Starting from 12 point defects in crystals that contain selenium, candidates were calculated one by one with MACE-MPA-0+D3(BJ) in MACE to find one with a change in volume per atom of 0.9 %, within 0.1 %.

The table below lists the distance to the site's neighbours of the candidates, taken from earlier calculations.

\begin{tabular}{lrrr}
\hline
candidate & crystal structure & defect & mean distance to neighbours (Å) \\
\hline
Mo4Se3S5 & P3m1 & Sb-doped, cell of 36 atoms & 2.739 \\
Mo2Se3S & P-3m1 & Sn-doped, cell of 36 atoms & 2.593 \\
Sb2TeSe2 & R3m & S-doped, cell of 35 atoms & 2.671 \\
Cd5SeS4 & Cm & Mn-doped, cell of 30 atoms & 2.457 \\
Bi4Se3 & R-3m & Te-doped, +0.8\% biaxial strain in the (0001) plane, cell of 28 atoms & 3.175 \\
Zn5Te4Se & R3m & Au-doped, cell of 40 atoms & 2.706 \\
Zr2Hf3SeS9 & Cm & I-doped, cell of 30 atoms & 2.950 \\
W2SeS3 & Cm & P-doped, cell of 36 atoms & 2.393 \\
Zn2HgSeS2 & P3m1 & P-doped, cell of 36 atoms & 2.427 \\
Ga4Se3S & P3m1 & N-doped, cell of 32 atoms & 1.965 \\
Ga3InTeSe3 & P3m1 & Sb-doped, cell of 32 atoms & 2.760 \\
HfPt3Te4Se4 & P3m1 & P-doped, cell of 36 atoms & 2.358 \\
\hline
\end{tabular}

For point defects in crystals that contain selenium, earlier results indicated that the change in volume per atom is mostly larger where the distance to the site's neighbours is larger. This was used to pick candidates.

The first candidate was S-doped Sb2TeSe2, with a change in volume per atom of -0.9 %. This was too low, so a crystal with a larger distance to the site's neighbours came next: Te-doped Bi4Se3, with a distance to the site's neighbours of 3.175 Å. It gave 0.9 %. This crystal met the target of 0.9 % and was therefore the one sought.